## Search over biaxial strain in the (111) plane for a wanted strain normal to the plane of AlN (zinc blende)

This workflow looks for the biaxial strain in the (111) plane that brings the strain normal to the plane of AlN (zinc blende) to -0.720 %, allowing a deviation of 0.070 %, and answers the question with PBE calculations in VASP. No runs can be made between the listed settings, which are -2, -1, +1 and +2 %.

Starting at -1 %, the workflow obtains 0.346 %. The latest result is too high. The next setting is taken from the side indicated by the fact that a crystal that is stretched in a plane usually gets thinner across it, so the search proceeds to +2 %, where the value is -0.673 %. The result is within the tolerance, so the workflow accepts it and stops the search.